# Finding the pressure that gives SiC (P6_3mc) the mean nearest-neighbour distance I want

Which pressure brings the mean nearest-neighbour distance of SiC (P6_3mc) to 1.8728 Å, within 0.0020 Å, can be answered with MEAM calculations in LAMMPS, and that is what was done here. The calculations can only be done at 0, 5, 10 and 15 GPa, not at values in between.

The first run, at 15 GPa, gives 1.8497 Å.

The value so far is too low, and since pressure usually brings the atoms closer together, the next setting to try is 5 GPa, which gives 1.8728 Å.

That falls within the tolerance, so no further runs are needed.